**Tuning the minimum direct gap of InHO2 (Pmn2_1) by biaxial strain in the (001) plane**

InHO2 (Pmn2_1): vary biaxial strain in the (001) plane until the minimum direct gap is 1.77 eV (tolerance 0.01 eV). Calculated with PBE using SIESTA 5.4.2. Runs are available only at -3.6, -2.4, -1.2 and 0 %.

Run 1, at -3.6 %: 1.79 eV.

Result of the first run is above the target. That run already sat at the limit of the range, so the search can only move one way. -2.4 % gives 1.77 eV. The result is close enough to 1.77 eV. Search ends.